Which of 12 crystals that contain vanadium has an elastic constant C11 of 201.3 GPa, within 20.0 GPa? The elastic constant C11 is calculated with PET-OMat-S in UPET 0.3.1, one candidate at a time. Each candidate has a formation energy from earlier calculations. These are listed below.

```
candidate  structure  formation energy (eV/atom)
ScVAlC         P-6m2                       −0.47
VCo2Pd2Ge      P-6m2                       −0.03
V3Al3As8          R3                        0.02
VCrAs2         P-3m1                       −0.28
VMnSbAs         P3m1                       −0.13
TaVC2       I4_1/amd                       −0.52
Ti2V2CN        I-4m2                       −0.80
VGaCu2Se4        I-4                       −0.40
VMnN          I4_1md                       −0.57
HfVN2            P-6                       −1.24
V4MoAs4C        P3m1                       −0.30
HfTaVC3         P3m1                       −0.69
```

Earlier results for crystals that contain vanadium show that those with a higher formation energy mostly have a lower elastic constant C11. This guides the choice of candidates.

The first candidate is VMnN. Its elastic constant C11 comes out as 354.3 GPa. The result exceeds the target. Next comes VCrAs2, whose formation energy is higher at −0.28 eV/atom. Result: 105.6 GPa. Linear estimate from the last two results: a formation energy of about −0.39 eV/atom. The closest remaining candidate is VGaCu2Se4, at −0.40 eV/atom. Result: 76.2 GPa. The result for VGaCu2Se4 moved away from the target, against the rule of thumb. The formation energy alone does not decide the outcome. The search continues. Since the value is below the target, the search moves to a lower formation energy. TaVC2, at −0.52 eV/atom, yields 596.5 GPa. A straight line through the last two results puts the target at a formation energy of about −0.43 eV/atom. Of the remaining candidates, ScVAlC comes nearest (−0.47 eV/atom) and gives 202.1 GPa. This matches 201.3 GPa within the tolerance. The search ends here.